Selecting a crystal from crystals of space group Imm2 that contain carbon by its Debye temperature

Goal: one of 9 crystals of space group Imm2 that contain carbon with a Debye temperature of 467.05 K, within 20.00 K. Candidates are calculated singly with PBEsol in VASP. Below, each candidate is listed with its mean atomic mass, which I already have.

| candidate | mean atomic mass (u) |
|---|---|
| SiC | 20.05 |
| TaNbC2 | 74.47 |
| Si4SnC5 | 29.11 |
| Ta2SeC | 113.22 |
| TaMoC2 | 75.23 |
| Si3C | 24.07 |
| Hf4NbC3N2 | 87.09 |
| SiC3 | 16.03 |
| SiSnC2O8 | 24.90 |

For crystals of space group Imm2 that contain carbon, earlier results link a higher mean atomic mass to a lower value of Debye temperature in most cases. I pick candidates with this in mind. For Si4SnC5, the first candidate, the Debye temperature comes out as 890.21 K. The result is above the target. Next is TaMoC2, with a higher mean atomic mass of 75.23 u, which gives 614.43 K. Above the target. A crystal with a higher mean atomic mass comes next, Hf4NbC3N2 with 87.09 u, giving 581.16 K. Too high, so I move to a higher mean atomic mass and pick Ta2SeC (113.22 u). The result is 457.73 K. This crystal meets the target, and I end the search.